A crystal with a given Young's modulus among crystals of space group Imm2

Which of 14 crystals of space group Imm2 has a Young's modulus of 226 GPa, within 8 GPa? The Young's modulus is calculated with PET-MAD-S 1.6 in UPET, one candidate at a time.

Formation energy for each candidate, from earlier calculations:

| candidate | formation energy (eV/atom) |
|---|---|
| HfMoP2 | -1.01 |
| Si7GeSn2 | 0.10 |
| NbVP2 | -0.99 |
| AlGa6InSb6As2 | -0.24 |
| Ga3Sb2As | -0.29 |
| YScInN3 | -1.36 |
| TiTaS2 | -1.26 |
| InB2Sb3 | 0.28 |
| Al3AsPN | -0.69 |
| TaNbAsP | -0.88 |
| Al5SbP4 | -0.60 |
| Ga2InSb3 | -0.23 |
| PdPtBr8 | -0.38 |
| Ga2InAsP2 | -0.43 |

For crystals of space group Imm2, earlier results link a higher formation energy mostly to a lower Young's modulus. The next candidate is picked accordingly.

The first run, for Al5SbP4, gives 105 GPa. The result is too low. TiTaS2, with the lower formation energy of -1.26 eV/atom, follows and gives 227 GPa. TiTaS2 meets the target with 227 GPa, after two runs.